Which of 16 crystals of two elements has a density of 4.484 g/cm³, within 0.500 g/cm³? The density is calculated for one candidate at a time with WC in GPAW 26.7.0.

The mean atomic mass of every candidate is already known. The table lists it.

| candidate | structure | mean atomic mass (u) |
|---|---|---|
| TaSn | zinc blende | 149.83 |
| Si7C | P-4m2 | 26.08 |
| CdTe | wurtzite | 120.00 |
| RuAs2 | Pnnm | 83.64 |
| Al5Mo | P6_322 | 38.48 |
| TiO2 | P4_2/mnm | 26.62 |
| HfO2 | fluorite | 70.16 |
| NbS | zinc blende | 62.48 |
| Ti3Au | Pm-3n | 85.14 |
| PbSe | CsCl type | 143.09 |
| Hf2Au | I4/mmm | 184.65 |
| SrIr2 | cubic Laves | 157.35 |
| ZnTe | wurtzite | 96.49 |
| NbN | rock salt | 53.46 |
| MgH2 | rutile | 8.77 |
| InAs | zinc blende | 94.87 |

In earlier results for crystals of two elements, the mean atomic mass and the density mostly rise together, so a higher mean atomic mass points to a higher density. This rule informs the choice. A first calculation for ZnTe gives a density of 5.768 g/cm³. This is too high, so a crystal with a lower mean atomic mass comes next. It is Ti3Au, with a mean atomic mass of 85.14 u, and it gives 8.773 g/cm³. For Ti3Au, the value moved the wrong way. So the mean atomic mass does not decide the matter alone. The search proceeds. The next candidate, TiO2, has a lower mean atomic mass of 26.62 u, since the last result was too high. It gives 4.258 g/cm³. This meets the target of 4.484 g/cm³ within the tolerance. The crystal sought has been found after three runs.